Search over pressure for ZrTiS4 (P-4m2): the band gap should come to 0.301 eV within 0.010 eV. Calculations: rSCAN, VASP 6.6.1. Geometry relaxation was done separately, with PBEsol. Calculations can be done at 0, 2, 4, 6 and 8 GPa only.

Starting at 8 GPa, the result is 0.247 eV. First run at an extreme setting: the value is too low. All remaining settings lie on one side of it. Next is 4 GPa, with a result of 0.355 eV. The last two points put the target near 6.0 GPa on a straight line. Run at 6 GPa, the nearest available, gives 0.304 eV. That lies close enough to the target of 0.301 eV, and the search stops here after three runs.